Which share of Ga replaced by Al gives Ga6SbAs3P2 (Cm) a transverse speed of sound of 3.395 km/s? The tolerance is 0.020 km/s. Runs with PET-MAD-S 1.6 in UPET settle this. The permitted settings are 33.3, 50, 83.3 and 100 %. Runs at other settings are not possible.

The first run, at 33.3 %, gives 3.019 km/s.

The opening run used the extreme setting at one end. Its value lay below the target. The remaining candidates all lie on one side of it. Of these, 50 % comes next. It yields 3.109 km/s.

The direction was right, the step too short. A run at 100 % goes further. The result is 3.400 km/s.

The tolerance is met. The search is complete after three runs.